At which strain along [0001] under uniaxial stress does BN (wurtzite) have a minimum direct gap of 7.7 eV, to within 0.1 eV? Calculations with PBEsol in VASP are used to answer this. At present, the calculations can be carried out at 0, +1.2, +2.4 and +3.6 % only.

The search begins at 0 %, which gives 8.2 eV. Starting from an end setting gave a result that is too high. The search therefore proceeds in the one direction left open, to +2.4 %, where the result is 7.6 eV.

That is close enough to 7.7 eV, and the search stops after two runs. For exactly 7.7 eV, the interpolated setting is about +2.00 %.